**Progress report: searching crystals of space group Cm that contain phosphorus for a given effective hole mass**

My aim is a crystal among 9 crystals of space group Cm that contain phosphorus with an effective hole mass of 0.117 mₑ, give or take 0.007 mₑ. I run PBEsol calculations in GPAW for one candidate after another. The starting point was a set of structures relaxed earlier with r2SCAN.

The table below gives the band gap of each candidate, as known from earlier calculations.

| candidate | band gap (eV) |
|---|---|
| Al2AsP | 1.3 |
| Al5InAs3P3 | 1.4 |
| AlGaIn4As3P3 | 0.3 |
| Al5As4P | 1.3 |
| Ga5As4P | 0.7 |
| Al4In2As3P3 | 1.2 |
| B4AsP3 | 1.0 |
| Al5GaAs5P | 1.3 |
| Al2In4As3P3 | 0.6 |

Earlier results for crystals of space group Cm that contain phosphorus show that those with a larger band gap mostly have a larger effective hole mass, and I used this to guide my choice.

First I calculated Al4In2As3P3, and the effective hole mass is 0.227 mₑ.

The value is above the target. I therefore chose Ga5As4P, with its smaller band gap of 0.7 eV, and got 0.114 mₑ.

This crystal is the one that matches the target of 0.117 mₑ, so the search is complete.